The biaxial strain in the (0001) plane at which ZnS (wurtzite) reaches a target density

We want to find the biaxial strain in the (0001) plane at which the density of ZnS (wurtzite) reaches 3.974 g/cm³, within 0.010 g/cm³. We answer this with calculations using PBE in VASP 6.6.1. The runs are limited to -2, -1, 0, +1 and +2 %.

The first run is at 0 %. It gives 4.004 g/cm³. The value so far is too high. We know that stretching a crystal usually lowers its density. So the next run used +1 %. It gave 3.948 g/cm³. 0 % and +1 % are neighbouring settings. Their results enclose the target of 3.974 g/cm³. Still, both miss the tolerance. The nearer result is for +1 %, at 3.948 g/cm³. A straight line between them meets the target at about +0.5 %.